This section searches 10 crystals that contain cobalt for a density of states near the Fermi level of 1.392 states/eV per atom ± 0.040 states/eV per atom. Calculations use PBEsol in VASP 6.6.1, one candidate at a time. The volume per atom of each candidate is known from earlier calculations:

| candidate | structure | volume per atom (Å³) |
|---|---|---|
| Co2RhRu | P2/m | 12.44 |
| CoNiCu2 | Imm2 | 10.87 |
| Al4CoIr | P4/mmm | 15.75 |
| CoCuSnBi | P3m1 | 18.31 |
| Co2NiRu3 | P-3m1 | 11.98 |
| CoNi2Cu | F-43m | 10.69 |
| MnFeCoNi | Pmmm | 10.37 |
| Co2NiSi6 | P-3m1 | 12.59 |
| FeCo2Pt | P4/mmm | 11.92 |
| VCo3 | Cu3Au type | 10.39 |

The choice of the next candidate follows a trend seen in earlier results for crystals that contain cobalt: a larger volume per atom mostly comes with a lower density of states near the Fermi level.

The first candidate is CoCuSnBi. Its density of states near the Fermi level is 0.622 states/eV per atom.

Below target. A candidate with a smaller volume per atom is taken: Co2NiSi6, volume per atom = 12.59 Å³, giving 0.227 states/eV per atom.

For Co2NiSi6, the deviation from the target increased despite the trend in volume per atom. The rule of thumb does not hold in every case. Since the value is below the target, MnFeCoNi is chosen for its smaller volume per atom (10.37 Å³). Result: 1.402 states/eV per atom.

Search complete: this crystal meets 1.392 states/eV per atom.